### Al3GaO6 (R-3): mean nearest-neighbour distance against biaxial strain in the (0001) plane

Aim: find the biaxial strain in the (0001) plane at which Al3GaO6 (R-3) has a mean nearest-neighbour distance of 1.8546 Å, within 0.0020 Å, using PBEsol in VASP. Calculations can be done at -2, -1, 0, +1 and +2 % and at no other settings.

A first run at 0 % yields 1.8657 Å. Because stretching a crystal usually moves its atoms apart, a value that is too high points to −2 % as the next setting. It gives 1.8448 Å.

Drawing a straight line through the last two results puts the target near −1.1 %. The closest available setting is −1 %, which gives 1.8551 Å. The result is within tolerance, which ends the search after three runs.